Memo: energy above the bulk requirement and candidate selection among single layers

Using VASP with vdW-DF-cx, 8 single layers are screened one at a time for an energy above the bulk of 0.50 J/m², within 0.01 J/m².

Below are the candidates with their mean nearest-neighbour distance, obtained in earlier calculations.

```
candidate  mean nearest-neighbour distance (Å)
BN                                       1.450
GeSb2Se4                                 2.773
SnSe2                                    2.720
ZrNCl                                    2.332
GeSb2Te4                                 2.966
WS2                                      2.407
InSbSe3                                  2.767
GeSb2Te3S                                2.875
```

Among single layers, a larger mean nearest-neighbour distance has mostly gone with a higher energy above the bulk in earlier results, and the search uses this as a guide. First up is WS2, at 0.38 J/m². That is too low, so a crystal with a larger mean nearest-neighbour distance is next: GeSb2Te3S, with a mean nearest-neighbour distance of 2.875 Å. It gives 0.50 J/m². That matches the target of 0.50 J/m², and the search ends after two runs.